### Selection of crystals of space group R-3c with a given mean nearest-neighbour distance

The aim is to find, among 9 crystals of space group R-3c, one with a mean nearest-neighbour distance of 2.146 Å within 0.020 Å. Candidates are calculated one after the other with r2SCAN in VASP. The following table lists the mean atomic mass of each candidate, which is already available.

```
candidate,mean atomic mass (u)
ScGaO3,32.5
LuAsO3,59.6
Sc2Se3,65.4
LuScO3,53.6
KBe2BO3F2,17.1
ScAlO3,24.0
LaScO3,46.4
InF3,43.0
ScBO3,20.8
```

For crystals of space group R-3c, earlier results indicate that the mean nearest-neighbour distance is mostly larger where the mean atomic mass is higher. The choice of candidates follows this. Starting with Sc2Se3, the result is 2.684 Å. This lies above the target. With its lower mean atomic mass of 32.5 u, ScGaO3 is calculated next and gives 1.869 Å. A straight line through the last two results puts the target at a mean atomic mass of about 43.7 u. Of the remaining candidates, InF3 comes nearest (43.0 u) and gives 2.083 Å. A linear estimate from the last two results places the target near a mean atomic mass of 46.1 u. The closest remaining candidate is LaScO3, at 46.4 u, with 2.149 Å. The crystal matches the target value 2.146 Å within the tolerance, which ends the search.